At what biaxial strain in the (0001) plane does the density of In8TeSe6S (R3m) equal 5.490 g/cm³ to within 0.010 g/cm³? This is determined by PBE+D3(BJ) calculations in the unnamed code. Only the settings -3, -2, -1 and 0 % can be computed.

Run 1: at 0 %, result 5.415 g/cm³. The setting -1 % is chosen next, since the value so far is too low and stretching a crystal usually lowers its density. The calculation at -1 % gives 5.484 g/cm³. The result lies within the tolerance, so the search ends here.